The question is at which volume per atom the pressure of AlN (zinc blende) reaches -9.9 GPa, to within 1.0 GPa. Calculations with VASP at the LDA level are used to answer it. Calculations are, however, available only at 8.859, 9.608, 9.792, 9.797, 9.919, 9.929, 10.001, 10.03, 10.042, 10.048, 10.139, 10.209, 10.235, 10.389, 10.439, 10.479, 10.503, 10.514, 10.626, 10.834 and 11.042 Å³, so the answer must be drawn from these settings alone.

At 10.209 Å³, the calculation yields 1.2 GPa. 10.389 Å³ is the setting taken next. The reasoning is straightforward: the value is at present too high, and a smaller volume means a higher pressure. At 10.389 Å³ the calculation gives -2.5 GPa. A linear estimate from the last two points places the target near 10.749 Å³, so the next run is at 10.834 Å³, the closest setting available. It gives -10.3 GPa. This falls within the tolerance, and the search concludes after three runs.